The task is to find the strain along [100] under uniaxial stress at which CaCu2O3 (Pmmn) has a transverse strain of -1.028 %, within 0.100 %. The runs use HSE06 in the unnamed plane-wave code. Runs can be made only at -3, -1.5, +1.5 and +3 %. Settings in between cannot be run.

At +1.5 %, the first run gives -0.513 %.
Because a crystal that is stretched in one direction usually shrinks across it and the current value is too high, the next setting to try is +3 %. This yields -1.014 %.
The target was -1.028 %. This result is within the tolerance, so the search ends.